This study seeks the strain along [1-100] under uniaxial stress that brings the maximum zone-centre phonon frequency without LO shift of WMoSe2S2 (P-6m2) to 424.35 cm⁻¹, within 0.40 cm⁻¹, by means of PBE+D3(BJ) calculations with the unnamed plane-wave code. In the present work, only the settings -2, -1, 0, +1 and +2 % were accessible to calculation.

We begin at +1 %, which gives 421.99 cm⁻¹. The value lies below the target. To establish the direction of change, a second run at -1 % is made, giving 426.16 cm⁻¹. A straight line through the last two runs reaches the target at approximately -0.1 %. The nearest available setting, 0 %, gives 424.10 cm⁻¹. This falls within the tolerance, and the search is accordingly concluded.

All runs described above are collected in the table below, in chronological order.

```
strain (%)  max. phonon at Γ, no LO shift (cm⁻¹)
1                                         421.99
-1                                        426.16
0                                         424.10
```